Screening of films that contain cadmium for a target work function

Among 10 films that contain cadmium, we seek a crystal whose work function equals 5.8 eV to within 0.1 eV. Candidates are calculated one after the other with PBEsol, using GPAW 26.7.0.

For each candidate, the table below gives the mean nearest-neighbour distance obtained in previous calculations.

```
candidate	crystal structure	film	mean nearest-neighbour distance (Å)
CdSn2As2(11-20)	R-3m	4.0 Å	2.64
CdSe(001)	rock salt	14.2 Å	2.76
InCd3(010)	Immm	8.3 Å	2.91
In2CdSn3(010)	–	10 Å, Cd at the surface	3.05
CdCuS2(11-20)	P3m1	7.6 Å	2.28
SrGa2CdPd(110)	P4/nmm	8.8 Å	2.68
CdO(110)	rock salt	11.7 Å	2.29
CdCuGe(010)	Ima2	6.3 Å	2.56
Y2CdAuPb2(110)	–	10 Å, Cd at the surface	2.91
Cd2SnTeSe2(11-20)	P3m1	6.3 Å	2.73
```

The selection relies on a trend found earlier for films that contain cadmium: a larger mean nearest-neighbour distance mostly accompanies a smaller work function.

The first candidate is CdCuGe(010), whose work function comes out as 4.3 eV. Too low a result calls for a smaller mean nearest-neighbour distance. The candidate CdCuS2(11-20), at 2.28 Å, gives 5.7 eV. This is the crystal that was looked for, and the search stops here.